Finding a crystal with a chosen linear thermal expansion coefficient at 300 K among elemental crystals

The aim is to find, among 11 elemental crystals, one with a linear thermal expansion coefficient at 300 K of 7.5 ×10⁻⁶/K within 0.6 ×10⁻⁶/K. Candidates are calculated one at a time with LDA in VASP. Earlier calculations give the Debye temperature of each candidate, listed below.

| candidate | elastic Debye temperature (K) |
|---|---|
| Tc (fcc) | 498.70 |
| Ag (fcc) | 246.03 |
| Pb (fcc) | 116.63 |
| Au (fcc) | 149.59 |
| Mn (fcc) | 621.90 |
| Rh (fcc) | 527.28 |
| Y (fcc) | 249.12 |
| Cu (fcc) | 384.75 |
| Y (hcp) | 242.44 |
| Pb (hcp) | 118.71 |
| Ru (hcp) | 581.51 |

For elemental crystals, previous results indicate that the linear thermal expansion coefficient at 300 K is mostly smaller where the Debye temperature is higher. Candidates are chosen accordingly. Starting with Au, the result is 13.5 ×10⁻⁶/K. As the value is above the target, Y (fcc) is tried next, having a higher Debye temperature (249.12 K). It yields 9.4 ×10⁻⁶/K. Since the result is too high, Cu is chosen next for its higher Debye temperature of 384.75 K. The result is 13.2 ×10⁻⁶/K. Against the rule of thumb, Cu lies further from the target. Other factors besides the Debye temperature evidently play a part, and the search goes on. As the value is above the target, Ru is tried next, having a higher Debye temperature (581.51 K). It yields 5.5 ×10⁻⁶/K. Drawing a straight line through the two latest results gives a Debye temperature of about 530.40 K. Rh, with 527.28 K, is closest among those left and yields 7.3 ×10⁻⁶/K. This crystal is the one sought, and the search ends here.